We are looking among 10 crystals of space group R3m that contain tellurium for one with a lattice parameter a of 4.4569 Å, give or take 0.0200 Å. Candidates are calculated one by one with AM05 in Quantum ESPRESSO. For reference, the known values of mean atomic mass are:

```
candidate,mean atomic mass (u)
Hg2TeS,140
Cd3Hg2Te5,138
Zn2TeS,73
Cd2TeS,96
MgHgTeSe,108
ZnHgTeSe,118
CdHgTeSe,130
ZnCdTe2,108
Mg2TeS,52
NiCuTeSe,82
```

The choice is guided by earlier results for crystals of space group R3m that contain tellurium, where a higher mean atomic mass usually came with a larger lattice parameter a.

Starting with Mg2TeS, we get a lattice parameter a of 4.2732 Å.

We fell short, so the next pick has a higher mean atomic mass. That is Zn2TeS, with 73 u, giving 4.0529 Å.

Against the rule of thumb, Zn2TeS ends up further from the target. Mean atomic mass is only part of the picture, so the search goes on. We fell short, so the next pick has a higher mean atomic mass. That is MgHgTeSe, with 108 u, giving 4.4574 Å.

The search is done, since this crystal is the match. Total: three runs.